The strain along [0001] under uniaxial stress needed for a target uniaxial stress in ZnO (wurtzite)

This search looks for the strain along [0001] under uniaxial stress at which the uniaxial stress of ZnO (wurtzite) hits -1.636 GPa to within 0.300 GPa, using Tersoff as implemented in LAMMPS 22 Jul 2025. Runs are possible only at -2, -1, +1 and +2 %.

The first run, at +1 %, gives 1.518 GPa. The current result is too high. It helps to recall that more stretching needs more tensile stress. Following that, we moved to -1 %, with a result of -1.468 GPa. That is within the tolerance, so the search ends here.